This search looks for the pressure that brings the lattice parameter a of HfBrN (Pmmn) to 3.5037 Å, to within 0.0030 Å, using optB88-vdW calculations in CP2K 2026.2. The set of permitted settings is limited to 0, 2, 4, 6 and 8 GPa.

The first run, at 0 GPa, gives 3.5694 Å. 2 GPa is chosen next because the value is too high and pressure usually shortens the lattice parameters. The calculation returns 3.5528 Å. The last two runs define a straight line that meets the target at about 7.9 GPa. The nearest possible setting, 8 GPa, yields 3.5044 Å. This value is close enough to the target, and the search stops here.